Using PET-OMat-S in UPET 0.3.1, we look for the biaxial strain in the (001) plane that gives LiAgGeS3 (P2_1) a volume per atom of 22.08 Å³, within 0.04 Å³. We are restricted to the settings -1, 0, +1 and +2 %, since these are the only ones for which calculations can be run.

The first run, at +2 %, gives 22.33 Å³. It helps here to recall that stretching a crystal usually gives it more volume. The value obtained so far is too high, so the next run uses +1 %, on the side this indicates, and yields 22.08 Å³. The result meets the target of 22.08 Å³ within the tolerance, which ends the search after two runs.